At what thickness of a film with (010) faces does the minimum direct gap of Mg2TeS (Cm) come to 3.211 eV, within 0.020 eV? This is answered by calculations with HSE06, carried out in VASP 6.6.1. The crystal structures had been relaxed with PBE before these calculations were made. Calculations exist at 4.3, 6.5, 8.7 and 10.8 Å. Settings in between were not run.

The search starts at 10.8 Å, where the result is 3.117 eV.

The search started at one end of the available settings. That first value is too low, so the remaining candidates all lie on one side, and 6.5 Å comes next. Its result is 3.253 eV.

The target lies between the results at 6.5 Å and 10.8 Å, so the next run is at 8.7 Å, between the two. It gives 3.198 eV.

The result is within the tolerance, so the search stops here.